ScCl3 (R-3): biaxial strain in the (0001) plane required for a given mean nearest-neighbour distance

Problem: at which biaxial strain in the (0001) plane does the mean nearest-neighbour distance of ScCl3 (R-3) reach 2.495 Å, within 0.001 Å? Calculations with r2SCAN+rVV10 in the unnamed plane-wave code answer this. Runs can be carried out at 0, +1.5, +3 and +4.5 % and at no other setting.

First run: +4.5 %, result 2.512 Å. The current result is too high. It is known that stretching a crystal usually moves its atoms apart. The search therefore moves to +3 %, which yields 2.503 Å.

A straight line through the last two runs reaches the target at about +1.7 %. The nearest available setting is +1.5 %, which gives 2.495 Å. This meets the target 2.495 Å within the tolerance. The search ends, having taken three runs.